Which pressure gives Ba2HfTiO6 (Fm-3m) a band gap of 2.47 eV, within 0.01 eV? Runs with PBEsol in FLEUR settle it. Atomic positions and cells were first relaxed with PBE. The search is limited to 0, 3, 6 and 12 GPa, as runs at other settings are not possible.

The first run, at 0 GPa, gives 2.38 eV. Starting at the extreme setting left a value that is too low. Every remaining setting lies on one side. The next run uses 3 GPa and gives 2.43 eV. The last two results, joined by a straight line, hit the target at about 5.4 GPa. A run at 6 GPa, the nearest setting, gives 2.47 eV. Close enough to the target. Search finished after three runs.